**Finding the biaxial strain in the (001) plane that gives HfWO4 (Cmmm) the wanted in-plane stress**

We look for the biaxial strain in the (001) plane that brings the in-plane stress of HfWO4 (Cmmm) to -6.8 GPa, to within 0.7 GPa, calculating with PBE in Quantum ESPRESSO. Only the settings -2.4, -1.2, +1.2 and +2.4 % were available for the calculations.

The search begins at -1.2 %, with a result of -3.5 GPa.

The value so far is too high. Since more stretching needs more tensile stress, the next setting should lie on the side that corrects this, so we try -2.4 %, which gives -7.1 GPa.

That is close enough to the target of -6.8 GPa, and the search stops after two runs.